For GaIn4P5 (R3m), I searched for the share of In replaced by Al that sets its mean nearest-neighbour distance to 2.416 Å, within 0.005 Å, using MACE-MPA-0+D3(BJ) in MACE. I could only run the calculations at 0, 25, 50, 87.5 and 100 %, so the answer has to come from those settings.

I started at 50 % and got 2.405 Å.

Since the value is too low and one run cannot show the direction, I added a run at 0 %. It gives 2.503 Å.

0 % and 50 % lie on either side of the target, so 25 % is the natural next step. It gives 2.432 Å.

No available setting meets the target of 2.416 Å within the tolerance. It sits between the results for 25 % and 50 %, which are neighbours, and the nearer one is 50 % at 2.405 Å. Interpolating linearly between the two puts the target at about 40 %.